The aim was to find the biaxial strain in the (0001) plane for which the minimum direct gap of SiGe (R-3m) equals 1.293 eV within 0.020 eV. All runs used HSE06 in VASP. All structures used here were relaxed beforehand with PBEsol. Calculations are available only at the following settings: -0.75, 0, +0.75 and +1.5 %.

The search started at 0 % with a result of 1.218 eV.

As the result lies below the target and a single run does not indicate which way to proceed, we tried -0.75 %, which gives 1.306 eV.

The result is within the tolerance, so no further runs were required.

By interpolation, the setting that would give exactly 1.293 eV is estimated at about -0.639 %.